We look for the pressure at which Mn3Al6CoCu2 (P4/mmm) has a lattice parameter c of 18.61 Å. A difference of 0.06 Å is allowed. The runs use PBEsol in GPAW. The available settings are 0, 5, 10 and 20 GPa. Runs at any other setting are not possible.

Our first calculation is at 20 GPa. It yields 17.84 Å. From physics we know that pressure usually shortens the lattice parameters. The current value is too low, so we move to 10 GPa. The result is 18.32 Å. Fit a straight line to the last two points. It predicts the target at about 4.0 GPa. So we try 5 GPa, which gives 18.64 Å. The result lies within the tolerance of the target value. We stop.